Which biaxial strain in the (0001) plane gives YAlO3 (R-3c) a band gap of 5.171 eV, within 0.007 eV, is determined here by calculations with rev-vdW-DF2 in CP2K 2026.2. Prior to the calculations, PBEsol was used to relax the crystal structures. Runs could be performed at -0.5, 0, +0.5 and +1 % and at no other settings.

A first calculation at 0 % gives 5.135 eV. Too low as it stands, the result leaves the direction open, so the next run is placed at +1 %. It gives 5.031 eV. By a linear estimate from the last two runs, the target lies at about −0.35 %. At −0.5 %, the nearest setting available, the value is 5.174 eV. The result falls within the tolerance, which concluded the search.